The mean nearest-neighbour distance of ZnSiO3 (Imm2) as a function of strain along [100] under uniaxial stress: work so far

At which strain along [100] under uniaxial stress does ZnSiO3 (Imm2) reach a mean nearest-neighbour distance of 1.8267 Å, within 0.0010 Å? We settle this with rigid-ion Morse calculations done in LAMMPS. Only the settings -1.2, 0, +1.2 and +2.4 % are available for runs.

A first run at 0 % yields 1.8196 Å. That is too low, and one run does not tell us which way to go, so we made a second run at +2.4 %. It gives 1.8060 Å. Drawing a straight line through the last two results puts the target at roughly -1.3 %. The next run was therefore at -1.2 %, the nearest available setting, and gives 1.8268 Å. This result is inside the tolerance, so the search is complete.